# A prescribed lattice parameter a for Te2SO9 (Cmmm) and the pressure required to reach it

The aim is to find the pressure that brings the lattice parameter a of Te2SO9 (Cmmm) to 7.051 Å, within 0.010 Å. This is done by a sequence of calculations with SevenNet-0 in SevenNet. The settings open to calculation are restricted to 0, 4, 8 and 16 GPa.

The first run, at 16 GPa, gives 6.892 Å. The value obtained so far is too low. Since pressure usually shortens the lattice parameters, the next run is made at 8 GPa, which gives 7.012 Å. A linear estimate from the last two runs places the target at about 5.4 GPa. The run is therefore made at 4 GPa, the nearest available setting, and yields 7.082 Å. No setting meets the tolerance. The settings 4 GPa and 8 GPa are neighbours, and their results enclose the target of 7.051 Å without either coming close enough. Of the two, 4 GPa comes closest, giving 7.082 Å. Interpolating linearly between them, the target would be reached at about 5.8 GPa.